### Finding a crystal with a chosen density among crystals of space group P4/mmm

Out of 12 crystals of space group P4/mmm, I looked for one with a density of 4.33 g/cm³, within 0.20 g/cm³. Each candidate was calculated in turn using PBE in GPAW.

The following table lists the known mean atomic mass of each candidate.

| candidate | mean atomic mass (u) |
|---|---|
| NbBrO2 | 51.2 |
| NaLaRu2O6 | 46.0 |
| ZnPd | 85.9 |
| Li2Mg3As2Te | 45.5 |
| K5ICl4 | 46.4 |
| Sr2NbAlO6 | 39.1 |
| CdPbS2 | 95.9 |
| ZrAlC2 | 35.6 |
| NbPb2BiO6 | 81.2 |
| Zn4Sb2S | 76.7 |
| InAu6Sn | 176.9 |
| CaSnSO2 | 44.6 |

Previous results indicate that, for crystals of space group P4/mmm, those with a higher mean atomic mass tend to have a higher density as well. I used this to select the candidates. The calculation for Li2Mg3As2Te, the first candidate, gives 3.66 g/cm³. The value is below the target, so the next candidate has a higher mean atomic mass. This is NbBrO2 (51.2 u), which gives 4.26 g/cm³. Since this is within the tolerance, the search ended here with the crystal that was being looked for, having needed two runs.